To find the strain along [100] under uniaxial stress at which SrI2 (Pnma) has a volume per atom of 43.096 Å³ (within 0.030 Å³), I did a series of PET-MAD-S 1.6 runs with UPET 0.3.1. Bear in mind that the only settings available for runs are -1.5, -0.75, 0, +0.75 and +1.5 %.

Starting at 0 %, I obtained 43.346 Å³.

Because stretching a crystal usually gives it more volume, a value that is too high tells you which side of the range to search. I therefore went to -1.5 % and got 43.093 Å³.

That falls within the tolerance, so no further runs were needed.

Interpolating between the runs, exactly 43.096 Å³ would be reached at about -1.482 %.